The lattice parameter a of ScBO3 (R-3c) depends on the pressure. The aim is a value of 4.791 Å, within 0.002 Å. The runs use PBE in VASP. Calculations are available only at 0, 1.5, 3 and 6 GPa.

The starting point is 0 GPa. There the value is 4.801 Å. A result that is too high calls for a change of setting. The change is chosen because pressure usually shortens the lattice parameters. 1.5 GPa is taken next. It yields 4.791 Å. This is within the tolerance. The search ends here.